The volume per atom of TiSnSe4 (P-3m1) is to be brought to 23.20 Å³, within 0.02 Å³, by adjusting the biaxial strain in the (0001) plane. Each run is a PBE+D3(BJ) calculation in VASP 6.6.1. Calculations are available at the following settings only: 0, +0.5, +1 and +1.5 %.

The search begins at +1.5 %, which gives 23.60 Å³. Given that stretching a crystal usually gives it more volume, a value that is too high points towards +1 %. The run at that setting gives 23.46 Å³. A straight line through the last two runs reaches the target at about +0.07 %. The nearest available setting, 0 %, gives 23.20 Å³. The result meets the target within the tolerance, and the search stops here, after three runs.